Among 13 crystals that contain zirconium, a crystal with a formation energy of -3.00 eV/atom, within 0.09 eV/atom, is sought. Each candidate is calculated in turn with PBE using ABINIT.

Values of mean nearest-neighbour distance for all candidates are available from previous calculations:

```
candidate              mean nearest-neighbour distance (Å)
NaLiZrMoO6 (R3)                                     1.9857
ZrCoSb (half-Heusler)                               2.6417
Li2ZrTeO6 (R3)                                      1.9771
ZrHfTi2O8 (C222)                                    1.9975
Zr3TiC4 (Pm-3m)                                     2.3161
Ba2ZrO4 (I4/mmm)                                    2.2716
ZrHf2C2N (P3m1)                                     2.2990
Li2ZrMoO6 (R3)                                      1.9450
Ba2ZrTiO6 (P4mm)                                    2.1899
ZrTiN2 (P4/mmm)                                     2.2224
ZrC (rock salt)                                     2.3565
Zr3HfS8 (P-4m2)                                     2.5512
ZrHfSi2O8 (I-4)                                     1.7444
```

Among crystals that contain zirconium, those with a larger mean nearest-neighbour distance have mostly had a higher formation energy in earlier results, and the search uses this as a guide.

First, ZrCoSb is calculated. Its formation energy is -0.74 eV/atom. This is above the target, so the next candidate has a smaller mean nearest-neighbour distance: NaLiZrMoO6, with a mean nearest-neighbour distance of 1.9857 Å. It gives -2.38 eV/atom. With the result too high, the search turns to a smaller mean nearest-neighbour distance. ZrHfSi2O8, with 1.7444 Å, gives -3.04 eV/atom. This matches the target within the tolerance, so this crystal is the one sought.